The question addressed is which of 13 crystals that contain hafnium has a Debye temperature of 674 K, within 9 K. The Debye temperature is calculated one candidate at a time with PET-OMat-S in UPET.

Earlier calculations provide the volume per atom of every candidate, as shown below.

| candidate | volume per atom (Å³) |
|---|---|
| Zr3HfN4 (Pm-3m) | 12.01 |
| HfNiSi2 (Pmma) | 15.01 |
| ZrHf2CN2 (P-3m1) | 12.13 |
| HfPtRuSi2 (I-4m2) | 15.65 |
| HfTi2CN2 (Imm2) | 10.62 |
| HfAl2 (cubic Laves) | 17.33 |
| HfNbW2C3 (R3m) | 12.38 |
| HfVCu2O4 (P4/mmm) | 10.62 |
| Ba2Mg3ZrHfCo2 (Pm) | 25.27 |
| HfZnGa2N4 (I-42m) | 12.73 |
| Hf2TiNbN4 (Pmmm) | 11.03 |
| HfTaRu4Si4 (P4/mmm) | 15.27 |
| Hf4NbN5 (I4/mmm) | 11.55 |

For crystals that contain hafnium, it is known from earlier results that a larger volume per atom mostly goes with a lower Debye temperature. Candidates are chosen with this in mind.

A first calculation was made for HfTaRu4Si4, giving 353 K. Since the result was too low, HfTi2CN2 was chosen next for its smaller volume per atom of 10.62 Å³. A value of 669 K was obtained. The target of 674 K is met by this crystal, so the search is ended here.